## Effective hole mass among crystals of space group Cm

Which of 14 crystals of space group Cm has an effective hole mass of 2.912 mₑ, within 0.080 mₑ? The effective hole mass is calculated with PBEsol in Quantum ESPRESSO, one candidate at a time. Below are the candidates with their band gap, taken from earlier calculations.

```
candidate	band gap (eV)
Al5GaSb2P4	0.6
Zn4TeSeS2	0.9
ScInBN3	1.6
Al4As3P	1.6
Mg6SbAs3	0.6
MgCd2Te2Se	1.0
ZrHf2TiO8	3.0
MgZnCd3Te5	1.0
NbVWO8	1.3
ZnCd3Se4	0.6
Al4GaInP6	1.4
GaInB2N4	1.9
CsKSe3	0.6
YSc3B2N6	2.1
```

Among crystals of space group Cm, those with a larger band gap mostly have a larger effective hole mass. We use this trend to choose the next candidate. Zn4TeSeS2 is calculated first and gives 0.302 mₑ. Below target. We move to a larger band gap and calculate YSc3B2N6, at 2.1 eV. This gives 1.496 mₑ. Since the result is too low, the next choice is ZrHf2TiO8, with a larger band gap of 3.0 eV. The calculation gives 2.905 mₑ. The result matches the target within the tolerance. The search ends with this crystal after three runs.